Screening films that contain antimony for a chosen value of electron affinity

This entry records a search among 13 films that contain antimony for an electron affinity of 3.9 eV, within 0.1 eV. I run PBE in GPAW for one candidate at a time. The geometries come from an earlier relaxation with PBEsol.

Earlier calculations give the following band gap for the candidates:

```json
[
  {"candidate": "Sb4Te5Se(010)", "crystal structure": "C2/m", "film": "8.5 Å", "band gap (eV)": 0.6},
  {"candidate": "GaBSb2(11-20)", "crystal structure": "P3m1", "film": "7.9 Å", "band gap (eV)": 0.4},
  {"candidate": "Ga2In2SbAsP2(11-20)", "crystal structure": "–", "film": "8 Å, Sb at the surface", "band gap (eV)": 1.3},
  {"candidate": "In3SbP2(100)", "crystal structure": "I-4m2", "film": "4.3 Å", "band gap (eV)": 1.1},
  {"candidate": "Ga2InSb3(100)", "crystal structure": "Imm2", "film": "4.4 Å", "band gap (eV)": 1.0},
  {"candidate": "Ga3Sb2As(100)", "crystal structure": "I-4m2", "film": "10.6 Å", "band gap (eV)": 0.5},
  {"candidate": "CaSb2O6(11-20)", "crystal structure": "P-31m", "film": "7.9 Å", "band gap (eV)": 1.6},
  {"candidate": "BiSbSe3(010)", "crystal structure": "Cc", "film": "14.9 Å", "band gap (eV)": 0.7},
  {"candidate": "OsSbSe(010)", "crystal structure": "P2_1/c", "film": "12.6 Å", "band gap (eV)": 0.2},
  {"candidate": "GaSb(110)", "crystal structure": "zinc blende", "film": "8.6 Å", "band gap (eV)": 0.6},
  {"candidate": "Sb2O3(001)", "crystal structure": "Pccn", "film": "10.8 Å", "band gap (eV)": 1.9},
  {"candidate": "Al4Ga2Sb3As3(11-20)", "crystal structure": "–", "film": "9 Å, As at the surface", "band gap (eV)": 0.8},
  {"candidate": "Ca2SbCl(11-20)", "crystal structure": "P3m1", "film": "4.6 Å", "band gap (eV)": 1.5}
]
```

In earlier results for films that contain antimony, the band gap and the electron affinity mostly move in opposite directions, with a larger band gap usually meaning a smaller electron affinity. This guides my choice.

1. The first run, on Ca2SbCl(11-20), gives 2.7 eV.
2. The result is too low. Next is Sb4Te5Se(010), whose band gap is smaller at 0.6 eV, and it gives 3.9 eV.

This crystal meets the target within the tolerance, and I stopped after two runs.